# Search among crystals that contain sulfur for a given minimum direct gap

Goal: find one of 11 crystals that contain sulfur with a minimum direct gap of 2.9 eV, within 0.1 eV. Candidates are calculated one by one with HSE06@PBE in GPAW. The crystal structures were relaxed with PBE+D3(BJ) before these calculations. The table lists the mean atomic mass of each candidate. These values are already known.

| candidate | mean atomic mass (u) |
|---|---|
| Ga8Te2Se3S3 (P3m1) | 71.63 |
| WMo3Te2Se3S3 (Pm) | 88.33 |
| AgSO3 (P2_1/m) | 37.59 |
| HfSeS (P2/m) | 96.51 |
| W2Mo2Se3S5 (Pm) | 79.73 |
| Ga8SeS7 (P3m1) | 53.82 |
| GaTlS2 (P-6m2) | 84.56 |
| Sb2S3 (Pnma) | 67.94 |
| Zr3HfS8 (P-3m1) | 59.05 |
| As2S3 (P-1) | 49.20 |
| AlAsSe2S2 (P-4) | 53.99 |

For crystals that contain sulfur, earlier results link the two properties. Those with a higher mean atomic mass mostly have a smaller minimum direct gap. The next candidate is chosen on this basis.

We start with As2S3. It gives 2.6 eV. Too low. We pick a candidate with a lower mean atomic mass, AgSO3 (37.59 u). The result is 2.8 eV. This is the one that was looked for. The search stops after two runs.